Which of 12 films that contain tantalum has a work function of 4.37 eV, within 0.03 eV? Candidates were calculated one after another with PBEsol in VASP 6.6.1. The mean nearest-neighbour distance of each candidate, known from earlier calculations, is listed in the following table.

| candidate | crystal structure | film | mean nearest-neighbour distance (Å) |
|---|---|---|---|
| Hf3Ti2Ta4(100) | – | 7 Å, Ta at the surface | 2.8172 |
| TaNb3N4(11-20) | P-6m2 | 5.9 Å | 2.0595 |
| TaW2(001) | Fmmm | 6.8 Å | 2.7413 |
| TaFeSb(110) | half-Heusler | 10.4 Å | 2.4745 |
| ScTaC2(11-20) | R-3m | 7.9 Å | 2.1555 |
| TaW2Mo3(010) | Cmm2 | 9.0 Å | 2.6808 |
| TaNbAsP(010) | Imm2 | 6.8 Å | 2.4968 |
| Ta2NbSi6(001) | C222 | 6.6 Å | 2.5931 |
| Ta2Co(101) | I4/mcm | 9.5 Å | 2.4888 |
| Ta3Ag(001) | – | 13 Å, Ag at the surface | 2.8136 |
| TaNbC2(11-20) | P-6m2 | 3.7 Å | 2.0852 |
| ZrTaN2(10-10) | P-3m1 | 10.4 Å | 2.1703 |

Earlier results for films that contain tantalum show that those with a larger mean nearest-neighbour distance mostly have a larger work function, and this trend guided the choice of candidates. The first candidate, ScTaC2(11-20), gives a work function of 3.94 eV. The result falls short of the target. Moving to a larger mean nearest-neighbour distance, we calculated TaNbAsP(010) (2.4968 Å) and obtained 4.73 eV. Next, ZrTaN2(10-10) was chosen for its smaller mean nearest-neighbour distance of 2.1703 Å, since the previous value was too high. It yields 4.06 eV. Next, TaFeSb(110) was chosen for its larger mean nearest-neighbour distance of 2.4745 Å, since the previous value was too low. It yields 4.26 eV. Being too low, the value calls for a larger mean nearest-neighbour distance. For Ta2Co(101), with 2.4888 Å, the result is 4.37 eV. With this result within the tolerance, the crystal meets the target of 4.37 eV, and no further candidates were examined.